# Selection of a crystal with a given bulk modulus from crystals that contain titanium

Among 14 crystals that contain titanium, one with a bulk modulus of 141.81 GPa ± 6.00 GPa is to be found. PET-MAD-S 1.6 calculations in UPET 0.3.1 are made for one candidate at a time. The volume per atom of each candidate, known from earlier calculations, is listed in the table below.

```
candidate   structure  volume per atom (Å³)
TiGe         P6_3/mmc                21.758
ZrTiSn2        Pmn2_1                21.780
Ti3Nb2Al3    P6_3/mcm                17.432
TiNbSi4          Amm2                14.389
TiAlN2            R3m                11.280
Cs2TiWI6        P-3m1                37.190
Ti2VWSi8         C222                13.298
ZrHfTiN3         P2/m                11.133
Ti3Nb2Al11       P4mm                15.845
Ti2TaNbN4        Cmmm                10.155
Hf3Ti2NbC6       C2/m                11.494
YTi2AlN4        P-42m                12.935
TiV2H4         I4_1/a                 7.381
Ti4AlSi3       I4/mmm                14.728
```

For crystals that contain titanium, earlier results indicate that the bulk modulus is mostly lower when the volume per atom is larger. This trend was applied when selecting candidates.

The first candidate is TiGe, for which 77.25 GPa is obtained. The result is below the target. Ti4AlSi3, whose volume per atom is smaller (14.728 Å³), is calculated next, and 127.29 GPa is obtained. The linear estimate from the last two results is a volume per atom of about 12.688 Å³. The remaining candidate nearest to that is YTi2AlN4, at 12.935 Å³, and it gave 176.10 GPa. Following a straight line through the last two results, a volume per atom of about 14.195 Å³ should fit. TiNbSi4, with 14.389 Å³, is the nearest remaining and gives 139.75 GPa. This crystal is therefore the one that was sought, and the search ends after four runs.